The aim is to find, among 9 crystals that contain tellurium, a crystal whose transverse speed of sound is 3.3 km/s within 0.1 km/s. Each candidate is calculated in turn with PET-OMat-S in UPET 0.3.1.

From earlier calculations, the volume per atom of every candidate is already known.

```
candidate          volume per atom (Å³)
Pb4Te2SeS (C2/m)                 31.854
GaAuTeS (Pm)                     28.518
FeTeS (Pmn2_1)                   17.389
ZnHg2Te3 (C2)                    31.770
Cd6Te2SeS3 (P31m)                29.985
MgHgTeSe (P3m1)                  31.913
Zn6Te3Se2S (Pm)                  25.842
ScAuTe2 (R3m)                    34.095
CdCu2PbTeS3 (Cm)                 24.671
```

For crystals that contain tellurium, earlier results show that the transverse speed of sound is mostly lower when the volume per atom is larger, so the next candidate is chosen with that in mind. The search starts with MgHgTeSe, which gives 1.6 km/s. The value falls short, so the next candidate has a smaller volume per atom: FeTeS (17.389 Å³), giving 3.3 km/s. This crystal meets the target within the tolerance, which ends the search.